Progress on screening crystals that contain phosphorus by longitudinal speed of sound

Among 14 crystals that contain phosphorus, we are looking for a longitudinal speed of sound of 9.76 km/s, within 0.30 km/s, calculating one candidate after another with rev-vdW-DF2 in CP2K.

We already have the mean nearest-neighbour distance for all candidates from earlier work, as follows.

```json
[
  {"candidate": "K2Sn2SbP (P3m1)", "mean nearest-neighbour distance (Å)": 3.0124},
  {"candidate": "Al2In2SbP3 (Amm2)", "mean nearest-neighbour distance (Å)": 2.4877},
  {"candidate": "RuAsP (Pmn2_1)", "mean nearest-neighbour distance (Å)": 2.3595},
  {"candidate": "K2CuPCl6 (Fm-3m)", "mean nearest-neighbour distance (Å)": 2.6526},
  {"candidate": "NbP (I4_1md)", "mean nearest-neighbour distance (Å)": 2.5402},
  {"candidate": "BaPd2P2 (I4/mmm)", "mean nearest-neighbour distance (Å)": 2.6481},
  {"candidate": "K2Pb2SbP (P3m1)", "mean nearest-neighbour distance (Å)": 3.0644},
  {"candidate": "KSnP (P6_3mc)", "mean nearest-neighbour distance (Å)": 2.8573},
  {"candidate": "In3AsP2 (I-4m2)", "mean nearest-neighbour distance (Å)": 2.6009},
  {"candidate": "BP (wurtzite)", "mean nearest-neighbour distance (Å)": 1.9637},
  {"candidate": "BP (zinc blende)", "mean nearest-neighbour distance (Å)": 1.9633},
  {"candidate": "B3AsP2 (Imm2)", "mean nearest-neighbour distance (Å)": 1.9792},
  {"candidate": "AlP (wurtzite)", "mean nearest-neighbour distance (Å)": 2.3789},
  {"candidate": "Ag2PbPI (P3m1)", "mean nearest-neighbour distance (Å)": 2.7138}
]
```

Earlier results for crystals that contain phosphorus show that those with a larger mean nearest-neighbour distance mostly have a lower longitudinal speed of sound. We use this to guide the choice.

First up is In3AsP2, with a longitudinal speed of sound of 4.36 km/s. The result is below the target, so the next pick has a smaller mean nearest-neighbour distance. That is BP (zinc blende), with 1.9633 Å, and it gives 11.29 km/s. A linear estimate from the last two results points to a mean nearest-neighbour distance near 2.1041 Å. The nearest remaining candidate is B3AsP2 (1.9792 Å), which gives 9.62 km/s. So this is the crystal we were looking for, and the search ends after three runs.